This search seeks the pressure for which the mean nearest-neighbour distance of CsGaSeO (Pmm2) equals 2.271 Å within 0.001 Å. All runs are LDA calculations in CP2K. Only the settings 0, 0.5, 1 and 1.5 GPa are available for calculation.

Starting at 0.5 GPa, the result is 2.265 Å.
The search has so far given a value that is too low. We used the fact that pressure usually brings the atoms closer together to choose the next setting. That setting is 0 GPa. The result is 2.271 Å.
The target is met within the tolerance. The search ends with this run.